## Finding the thickness of a hydrogen-capped film with (110) faces that gives C (diamond) a chosen ionisation energy

The goal is the thickness of a hydrogen-capped film with (110) faces at which C (diamond) has an ionisation energy of 3.64 eV, to within 0.03 eV. Each run uses HSE06@PBE in GPAW. Before these calculations, each structure was relaxed with PBEsol. The available settings are 5, 10.1, 15.1 and 20.1 Å. No others can be computed.

Start at 5 Å. This gives 4.10 eV. The result is too high, and the first run sat at the edge of the range. So only one direction is left. Running 10.1 Å gives 3.63 eV. This meets the target, 3.64 eV, within the tolerance. The search took two runs.